**Target maximum atomic spin moment: a search through crystals that contain nitrogen**

Target: a maximum atomic spin moment of 6.99 μB, within 0.20 μB. Candidates: 11 crystals that contain nitrogen. Each is calculated in turn with PBE+U in VASP 6.6.1.

Known values of the volume per atom from earlier calculations are listed for all candidates.

```
candidate             volume per atom (Å³)
Ni3NF12 (Im-3m)                       13.7
LaGdW2N6 (Amm2)                       13.3
Gd3NCl6 (P-1)                         25.2
EuGeN2 (Cmce)                         15.4
LiEu4B3N6 (Im-3m)                     14.7
LiFeNO4 (P2_12_12_1)                   9.7
Ca5Fe4NO13 (Pm)                       12.5
NaEu4B3N6 (Im-3m)                     15.4
Eu2BIN2 (P2_1/m)                      24.1
NaNiNO4 (Pnma)                        13.0
Fe3NO4F3 (R3)                         16.5
```

Guide for the search: earlier results for crystals that contain nitrogen. In these, the maximum atomic spin moment is mostly larger where the volume per atom is larger.

1. The first calculation is for Eu2BIN2. The result is 6.73 μB.
2. The value lies below the target. So the next candidate should have a larger volume per atom. Gd3NCl6 is chosen, at 25.2 Å³. Its result is 6.86 μB.

The condition is fulfilled by this crystal. No further candidates are examined.